Among 9 crystals of space group Cm, which one has an effective hole mass of 0.26 mₑ, within 0.01 mₑ? We calculate the effective hole mass one candidate at a time with revPBE in GPAW 26.7.0. Before any of this, the structures had been relaxed with a different method, r2SCAN.

Earlier calculations provide the band gap for all of the candidates, collected in this table:

```
candidate    band gap (eV)
Zn3HgTe3Se           0.447
Al4AsP3              1.516
Zn3HgTeSe3           0.540
Zn3HgTe2Se2          0.383
Ge3PbTe4             0.667
Ge6SnPbTe8           0.568
Ti2SnPb3O9           2.369
Ga5SbAs3P            0.467
Ge3SnTe4             0.519
```

Among earlier results for crystals of space group Cm, those with a larger band gap mostly have a larger effective hole mass, so that is what guides the choice here. We start with Zn3HgTe3Se, and its effective hole mass comes out as 0.16 mₑ. Since that is too low, Ge3PbTe4, with a larger band gap of 0.667 eV, is next. Result: 0.27 mₑ. So the search stops here, since this crystal is the one we were after, found after two runs.